We search 11 crystals that contain nickel for a density of 8.075 g/cm³, within 0.200 g/cm³. Each candidate needs its own calculation. These use PBE in VASP 6.6.1.

We already have the mean atomic mass of each candidate. The table shows these values.

| candidate | structure | mean atomic mass (u) |
|---|---|---|
| NiGe | Pmmn | 66 |
| LaCoNiGe2 | P4/nmm | 80 |
| Ni3Ag2P | R-3m | 70 |
| CoNiCuPt | P4mm | 94 |
| Ni4SiGe3 | Pm | 60 |
| Li4GaNi5 | P4/m | 39 |
| EuNi2Ge2 | I4/mmm | 83 |
| CaNi2Si2 | I4/mmm | 43 |
| Ni2SeS | P-3m1 | 57 |
| HfNiIr2Si4 | Pm | 92 |
| Ni4PtSi2Ge | Pmm2 | 70 |

The choice is guided by earlier results for crystals that contain nickel. In those, the mean atomic mass and the density mostly increase together. A higher mean atomic mass therefore points to a higher density.

We start with Ni4SiGe3. The result is 7.447 g/cm³.

We are below the target. Next is NiGe, with a higher mean atomic mass of 66 u. Its result is 8.128 g/cm³.

This crystal meets the tolerance. The search ends after two runs.